### The shear modulus across crystals that contain tin and the search for a desired value

There are 10 crystals that contain tin to choose from, and the aim is a shear modulus of 41 GPa, within 1 GPa. Each candidate's shear modulus is computed separately at the PET-MAD-S 1.6 level in UPET 0.3.1.

Earlier calculations give the mean nearest-neighbour distance of each candidate, as listed in the table below.

| candidate | structure | mean nearest-neighbour distance (Å) |
|---|---|---|
| Pd2SiSn | Pmn2_1 | 2.539 |
| Si3Ge2Sn | Imm2 | 2.433 |
| GeSn2Te2Se | P-3m1 | 3.012 |
| Si5Sn7 | Pm | 2.546 |
| Si8Ge6Sn3Pb3 | Pm | 2.501 |
| ZnSnTeSe | P4/mmm | 2.889 |
| GeSn5C4 | R3m | 2.225 |
| GeSnPb2 | R3m | 2.797 |
| Mg4SiGe2SnN8 | P1 | 1.890 |
| SnPb3SeS3 | Pm-3m | 3.001 |

Earlier results for crystals that contain tin show that those with a larger mean nearest-neighbour distance mostly have a lower shear modulus, and this guides the choice of candidate.

1. We begin with Mg4SiGe2SnN8, which gives 88 GPa.
2. This is too high, so a crystal with a larger mean nearest-neighbour distance is taken next: GeSnPb2, whose mean nearest-neighbour distance is 2.797 Å. It gives 16 GPa.
3. On a linear estimate from the last two results, the target corresponds to a mean nearest-neighbour distance of roughly 2.482 Å. The closest remaining candidate is Si8Ge6Sn3Pb3, at 2.501 Å, which yields 31 GPa.
4. A linear estimate places the target at a mean nearest-neighbour distance of about 2.304 Å, and the remaining candidate nearest to it is GeSn5C4, whose mean nearest-neighbour distance is 2.225 Å. Its result is 54 GPa.
5. Of the candidates not yet calculated, Si3Ge2Sn, with a mean nearest-neighbour distance of 2.433 Å, lies nearest to the linear estimate of 2.381 Å. It gives 41 GPa.

This crystal therefore meets the requirement, and the search is complete.